**Searching among crystals of two elements for a given density**

Among 15 crystals of two elements, one is sought whose density equals 4.4 g/cm³ to within 0.3 g/cm³. Candidates are calculated one by one with PBE in VASP 6.6.1.

The mean atomic mass of each candidate is already known and is listed below.

| candidate | structure | mean atomic mass (u) |
|---|---|---|
| NiSi | zinc blende | 43 |
| Sn5H | P-3m1 | 99 |
| SiSe3 | P6_3/m | 66 |
| CaCo | zinc blende | 50 |
| Ti2Cl | P6_3/mmc | 44 |
| HgPt2 | R-3m | 197 |
| NbTe | P6/mmm | 110 |
| SiC | P4_2/mnm | 20 |
| Al6Ir | R-3 | 51 |
| La2O | P-6m2 | 98 |
| MgRe | P6/mmm | 105 |
| SbS | rock salt | 77 |
| AuS2 | Pnnm | 87 |
| Si4S | Im-3m | 29 |
| B2C | P-6m2 | 11 |

In earlier results for crystals of two elements, the mean atomic mass and the density mostly rise together: a higher mean atomic mass comes with a higher density. The search uses this.

For the first candidate, SiC, the calculated density is 3.0 g/cm³. Since the value is too low, the search moves to a higher mean atomic mass. Si4S, with 29 u, gives 2.6 g/cm³. The result for Si4S moved away from the target, against the rule of thumb. The mean atomic mass is evidently not all that counts. The search continues. To raise the value, a candidate with a higher mean atomic mass is taken: Al6Ir, at 51 u. The result is 5.5 g/cm³. A linear estimate places the target at a mean atomic mass of about 43 u. Among those not yet calculated, NiSi comes closest with 43 u. It yields 4.2 g/cm³. This crystal fulfils the condition. The search ends after four runs.